## A search of crystals of space group I-4m2 for a specified longitudinal speed of sound

We sought, among 8 crystals of space group I-4m2, a crystal with a longitudinal speed of sound of 8.35 km/s to within 0.06 km/s. Candidates were calculated one after another with HSE06 using VASP. The known values of the mean atomic mass for the candidates are given in the following table.

| candidate | mean atomic mass (u) |
|---|---|
| Zr2SiGeO8 | 34 |
| Hf2SiGeO8 | 49 |
| ZrSiGeSnO8 | 37 |
| Al4GaAs3N2 | 43 |
| ZrHfSiGeO8 | 42 |
| SiGeSn2O8 | 39 |
| Al4GaSb2As3 | 65 |
| Al4GaAs3P2 | 46 |

Earlier results establish a tendency within crystals of space group I-4m2: those with a higher mean atomic mass mostly have a lower longitudinal speed of sound. The candidates were chosen with this in mind.

The calculation for ZrHfSiGeO8, taken first, gives 7.67 km/s.

Since the result is too low, ZrSiGeSnO8, whose mean atomic mass is lower at 37 u, was calculated next, giving 7.86 km/s.

As the result falls short of the target, we turned to a crystal with a lower mean atomic mass, namely Zr2SiGeO8 (34 u), which yields 8.37 km/s.

As this value matches the target within the tolerance, the search ends with this crystal, after three runs in total.